**Screening crystals of space group Fm-3m that contain fluorine for a target electronic permittivity**

Question: which of 10 crystals of space group Fm-3m that contain fluorine has an electronic permittivity of 2.06, within 0.02? The electronic permittivity is calculated with r2SCAN in the unnamed code, one candidate at a time.

Earlier calculations already provide the band gaps of the candidates, shown here:

| candidate | band gap (eV) |
|---|---|
| Cs2ZrF6 | 7.9 |
| CaSnF6 | 6.7 |
| SiF3 | 4.6 |
| Cs2PtF6 | 3.3 |
| Cs3AlF6 | 7.4 |
| K2SiF6 | 8.6 |
| Tl2SiF6 | 5.4 |
| K2NaAlF6 | 8.2 |
| CaTiF6 | 5.4 |
| Cs2YAgF6 | 3.9 |

For crystals of space group Fm-3m that contain fluorine, earlier results suggest that the electronic permittivity is mostly lower where the band gap is larger, so the choice follows the band gap. Cs3AlF6 comes first. Its electronic permittivity is 2.21. The result is too high. Next comes K2SiF6, whose band gap is larger (8.6 eV). It gives 1.86. From the last two results, a straight line points to a band gap near 7.9 eV. Cs2ZrF6 is nearest among those left, with 7.9 eV, and gives 2.07. This crystal is the one the search was looking for.